Our question concerns LaFeAsO (P4/nmm): what pressure brings its lattice parameter a to 3.9805 Å, give or take 0.0020 Å? To find out, we run r2SCAN calculations in VASP 6.6.1. You are limited to the settings 0, 1.5, 3 and 6 GPa, and no runs can be made at values in between.

The first calculation, at 0 GPa, yields 3.9954 Å. Since the value is too high and pressure usually shortens the lattice parameters, there is no need to test settings on the other side. The next run, at 3 GPa, produces 3.9683 Å. If we draw a straight line through the two most recent results, it meets the target near 1.6 GPa. We therefore run at 1.5 GPa, the closest setting we can use, and get 3.9804 Å. The result is within the accepted tolerance, so we can stop.